# Screening of crystals that contain indium for a target effective electron mass

The task is to find which of 15 crystals that contain indium has an effective electron mass of 0.12 mₑ, within 0.01 mₑ. Single-candidate runs with GLLB-SC in GPAW 26.7.0 are used. The calculations used structures previously relaxed with PBEsol. Values of the minimum direct gap from earlier calculations are given for each candidate in the table below.

\begin{tabular}{lr}
\hline
candidate & minimum direct gap (eV) \\
\hline
Al2InBN4 (P-42m) & 3.402 \\
GaInP2 (P-4m2) & 1.850 \\
Al2Ga5InN8 (I-4m2) & 3.022 \\
Ga5InN6 (Cm) & 2.365 \\
Al3InN4 (C2/m) & 3.355 \\
YGa4InN6 (P3m1) & 1.683 \\
Ga2InP3 (I-4m2) & 2.183 \\
GaInP2 (R3m) & 1.485 \\
AlInO3 (R3) & 4.861 \\
KInTe2 (I4/mcm) & 2.083 \\
YAl2Ga4InN8 (Pm) & 2.702 \\
AlGa2InO6 (P-3m1) & 4.399 \\
Al4GaInSb6 (P3m1) & 0.669 \\
Ga2In2AsP3 (Pmm2) & 1.290 \\
Sc2GaInO6 (R3) & 6.501 \\
\hline
\end{tabular}

Among crystals that contain indium, a larger minimum direct gap mostly goes with a larger effective electron mass, according to earlier results. The choice of the next candidate follows this trend.

Run 1: YGa4InN6, effective electron mass 0.18 mₑ.

Too high. Moving to a smaller minimum direct gap, Al4GaInSb6 (0.669 eV) is calculated next and gives 0.08 mₑ.

A straight line through the previous two results gives a minimum direct gap of about 1.075 eV for the target. Next is Ga2In2AsP3 (1.290 eV), the nearest remaining, with 0.09 mₑ.

The result is too low. GaInP2 (R3m), with a larger minimum direct gap of 1.485 eV, follows and gives 0.12 mₑ.

This is within the tolerance of the target, so this crystal is the one sought.